Which pressure brings the lattice parameter c of In3Ni2Au (Cccm) to 8.8635 Å? We accept anything within 0.0090 Å. To find out, we run PBEsol in GPAW. Nothing between the listed points is computed. The available settings are 0, 2.5, 5 and 7.5 GPa.

Start with 5 GPa. The value comes out at 8.8015 Å.

Right now we are too low. From physics, pressure usually shortens the lattice parameters. So the next run should use 2.5 GPa. That run gives 8.8643 Å.

That result falls inside the tolerance. The search ends here, with two runs in total.